# Screening crystals that contain silicon for a target minimum direct gap

Among 13 crystals that contain silicon, we look for one with a minimum direct gap of 3.4 eV, within 0.2 eV. The minimum direct gap is calculated with HSE06@PBE in GPAW for one candidate after another. We did not relax the structures with the same method: that step had already been done with PBE.

The following table gives the mean atomic mass of all candidates, known before the search begins.

| candidate | mean atomic mass (u) |
|---|---|
| Al2SiO5 (Pnnm) | 20.3 |
| Mg3Si2SnN6 (P31m) | 27.7 |
| HfSiC2 (R3m) | 57.6 |
| TaSi2BiO8 (I-4m2) | 47.8 |
| Si3Sn (P3) | 50.7 |
| ZrSi4GeN8 (Pm) | 27.7 |
| SiO2 (P4_12_12) | 20.0 |
| ZrSiO4 (Fmmm) | 30.6 |
| SnSiO4 (I4_1/amd) | 35.1 |
| Si5SnPbC5 (P3) | 43.9 |
| SiO2 (P3_221) | 20.0 |
| SiSb2O7 (P6_3/m) | 38.4 |
| SiO2 (P4_2/mnm) | 20.0 |

Earlier results for crystals that contain silicon show that those with a higher mean atomic mass mostly have a smaller minimum direct gap. We use this to guide the choice.

1. Our first candidate, Si5SnPbC5, has a minimum direct gap of 2.2 eV.
2. Since we are below the target, we choose a crystal with a lower mean atomic mass. SiSb2O7, at 38.4 u, gives 3.5 eV.

This crystal meets the requirement, which completes the search.